## Finding the strain along [110] under uniaxial stress that gives CuAgSn (I4/mmm) a chosen density

We look for the strain along [110] under uniaxial stress at which the density of CuAgSn (I4/mmm) reaches 8.678 g/cm³, within 0.006 g/cm³, using PET-MAD-S 1.6 in UPET 0.3.1. Only the settings -1, 0, +1 and +2 % are available for runs.

The first run, at -1 %, gives 8.746 g/cm³. It is known that stretching a crystal usually lowers its density. As the current value is too high, the search moves to 0 % and obtains 8.718 g/cm³. Next, a linear estimate: about +1.4 %. The nearest available setting is +1 %, and it gives 8.692 g/cm³. Drawing a straight line through the last two points puts the target near +1.5 %. We run the closest available setting, +2 %, and get 8.662 g/cm³. The search ends without a match. Between the neighbouring settings +1 % and +2 % the results bracket 8.678 g/cm³, but both miss the tolerance. +1 % comes closest at 8.692 g/cm³. Interpolating linearly, the target would be reached at about +1.5 %.